We want the density of Ta6CN2 (C2/m) to come to 14.99 g/cm³, give or take 0.03 g/cm³, and we look for the biaxial strain in the (001) plane that does this. Each run is a PET-OMat-S calculation in UPET 0.3.1. Keep in mind that runs are possible only at -2.4, -1.2, 0, +1.2 and +2.4 %.

The starting run at 0 % comes out at 15.21 g/cm³. So far the result is too high. We know that stretching a crystal usually lowers its density, and this tells us which side to move to. The next setting is +1.2 %, and it gives 15.09 g/cm³. The linear estimate from the two latest results is about +2.2 %. The closest setting to that is +2.4 %, which gives 15.00 g/cm³. This matches the target of 14.99 g/cm³ within the tolerance, so the search stops after three runs.